Searching crystals that contain potassium for a crystal with the elastic constant C11 I need

Here 12 crystals that contain potassium are screened for an elastic constant C11 of 277.28 GPa, with a tolerance of 10.00 GPa, by calculating one candidate after the other with MACE-MPA-0 in MACE.

The candidates and their formation energies, as obtained in earlier calculations, are as follows:

\begin{tabular}{lrr}
\hline
candidate & structure & formation energy (eV/atom) \\
\hline
RbKNb2O6 & R3m & -2.561 \\
K3ICl2 & P-6m2 & -1.863 \\
K2SrSb2O7 & I4/mmm & -1.977 \\
K2Si2Pb2O7 & P-3 & -2.273 \\
KLaRu2S6 & P4/mmm & -0.758 \\
KLi2PS4 & I-42m & -0.977 \\
KLiNb2O6 & R3m & -2.575 \\
KYTi2O6 & P4/mmm & -3.122 \\
KHf2AlO6 & Fm-3m & -2.529 \\
Cs2K3NaTeO2 & P-4m2 & -1.062 \\
KBa2Ta3O9 & P-3m1 & -2.962 \\
K3I2Cl & P-3m1 & -1.755 \\
\hline
\end{tabular}

In earlier results for crystals that contain potassium, those with a higher formation energy have mostly had a lower elastic constant C11, and this guides the choice here. Starting with KLaRu2S6, the calculation gives 96.23 GPa. Being too low, this calls for a candidate with a formation energy that is lower. K2SrSb2O7, at -1.977 eV/atom, gives 195.63 GPa. The last two results, joined by a straight line, suggest a formation energy of about -2.978 eV/atom. That makes KBa2Ta3O9 the next choice, with -2.962 eV/atom, and it returns 273.54 GPa. This crystal fits the requirement, so no further candidates need to be checked.